We sought, among 8 point defects in crystals that contain platinum, a crystal with a substitution energy of 1.14 eV to within 0.10 eV. Candidates were calculated one after another with PBEsol using the unnamed code. For each candidate, the change in volume per atom is already available from earlier calculations and is given in the table below.

| candidate | crystal structure | defect | change in volume (%) |
|---|---|---|---|
| Pt3Rh | P4/mmm | Pd-doped, +2.4% biaxial strain in the (001) plane, cell of 32 atoms | −0.1 |
| Ti3PtSi4 | Pm | Ta-doped, cell of 32 atoms | 0.3 |
| CoPtO2 | R-3m | Cl-doped, cell of 28 atoms | 3.8 |
| BaPtSi3 | I4mm | Au-doped, cell of 25 atoms | 0.9 |
| Pt | fcc | Mg-doped, cell of 27 atoms | −0.2 |
| ThLaPt4Si4 | Cmmm | Ga-doped, cell of 30 atoms | 0.9 |
| Rb2PtCl6 | Fm-3m | Cs-doped, cell of 36 atoms | 1.2 |
| Al3Pt2 | P-3m1 | Pb-doped, cell of 45 atoms | 1.6 |

Among point defects in crystals that contain platinum, a larger change in volume per atom has mostly been found together with a higher substitution energy in earlier results, and the selection of candidates was guided accordingly.

For Cl-doped CoPtO2, the first candidate, the calculation yields 3.52 eV. To lower the result, we selected a crystal with a smaller change in volume per atom: Pb-doped Al3Pt2, at 1.6 %. Its calculation yields 2.41 eV. As the result exceeds the target, we turned to a crystal with a smaller change in volume per atom, namely Au-doped BaPtSi3 (0.9 %), which yields 1.12 eV. With the tolerance met, this crystal is identified as the one sought.